**Determination of the pressure required for a given lattice parameter a of KTaO3 (cubic perovskite)**

The question is at which pressure the lattice parameter a of KTaO3 (cubic perovskite) reaches 3.8716 Å, within 0.0050 Å. It is answered by calculations with LDA in GPAW. At settings other than 0, 5, 10, 15 and 20 GPa, no runs could be done.

The calculation at 20 GPa serves as a starting point and gives 3.8466 Å. The current result is too low, and pressure usually shortens the lattice parameters. This fixes the side on which the next setting is chosen. At 10 GPa the calculation gives 3.8924 Å. By a linear estimate based on the last two runs, the target lies at about 14.5 GPa. The next run is therefore at 15 GPa, with the result 3.8686 Å. This lies within the tolerance, and the search ends after three runs.

All runs of this section are collected in the following table in chronological order.

| pressure (GPa) | a (Å) |
|---|---|
| 20 | 3.8466 |
| 10 | 3.8924 |
| 15 | 3.8686 |